For PtSi (Pnma) we seek the thickness of a film with (110) faces that brings its mean nearest-neighbour distance to 2.400 Å, allowing a tolerance of 0.002 Å. The calculations are run with MACE-MPA-0 in MACE 0.3.16. It should be borne in mind that the computations are limited to 4.5, 6.1, 7.6 and 9.1 Å.

The first run, at 4.5 Å, gives 2.372 Å. With the first run made at a limit of the range and its value too low, settings on only one side are left for consideration. 6.1 Å is selected next. The result is 2.389 Å. Since the last step helped without reaching the target, we carry on to 9.1 Å and find 2.406 Å. The runs at 6.1 Å and 9.1 Å bracket the target. A run at 7.6 Å, inside that interval, yields 2.399 Å. The value is now close enough to 2.400 Å, and no further runs are needed.